This search looked for the pressure that brought the lattice parameter c of GaN (wurtzite) to 5.149 Å, with a tolerance of 0.006 Å, using Tersoff in LAMMPS 22 Jul 2025. Calculations could be carried out only at 0, 4, 8 and 12 GPa.

The first run, at 0 GPa, gave 5.194 Å. Because pressure usually shortens the lattice parameters, a result that was too high indicated which side to search next. The workflow ran 8 GPa and obtained 5.133 Å.

The target lay between the results at 0 GPa and 8 GPa, so the next run was made at 4 GPa, between the two. It gave 5.162 Å. The target of 5.149 Å fell between the results of 4 GPa and 8 GPa, two neighbouring settings, and neither result was within the tolerance. The search therefore ended without a match. Of the two, 4 GPa came closest, with 5.162 Å. Interpolating linearly between the two results gave an estimate of about 5.8 GPa for the target.